This section determines the pressure at which the lattice parameter c of Sc2SiGeO7 (Cm) equals 4.78 Å to within 0.01 Å, using PBE calculations in ABINIT 10.8.3. Only the settings 0, 4, 8 and 12 GPa are accessible to the calculations.

The first run, at 12 GPa, gives 4.74 Å. The current value is too low. It is known that pressure usually shortens the lattice parameters. The search therefore moves to 8 GPa, which yields 4.78 Å. With 4.78 Å at 8 GPa, the target of 4.78 Å is met, after two runs.